Target: strain normal to the plane of NbGe2 (I4/mmm) equal to -0.279 %, within 0.070 %. The biaxial strain in the (001) plane needed is found from r2SCAN calculations in GPAW 26.7.0. The available settings are limited to -1.5, -0.75, +0.75 and +1.5 %.

Starting at +1.5 %, a value of -0.640 % is found. Result so far: too low. It is known that a crystal that is stretched in a plane usually gets thinner across it. Accordingly, -0.75 % was run next and gave 0.325 %. The linear estimate is about +0.66 %. Nearest setting: +0.75 %. Result: -0.323 %. This meets the target of -0.279 % within the tolerance. No further runs were made.